The target is a volume per atom of 9.66 Å³ for NbAlO4 (P-4m2), within 0.02 Å³, and the setting to find is the pressure. The runs used PBE in VASP. The available settings for runs are 0, 2, 4, 6 and 8 GPa, and no others.

Run one, at 0 GPa: 10.07 Å³. The value so far is too high. Since pressure lowers the volume per atom, the next run was 4 GPa, which gave 9.85 Å³. The last two runs give a linear estimate of about 7.5 GPa. The next run is at 8 GPa, the nearest setting, and gives 9.66 Å³. This meets the target of 9.66 Å³ within the tolerance, and the search stops after three runs.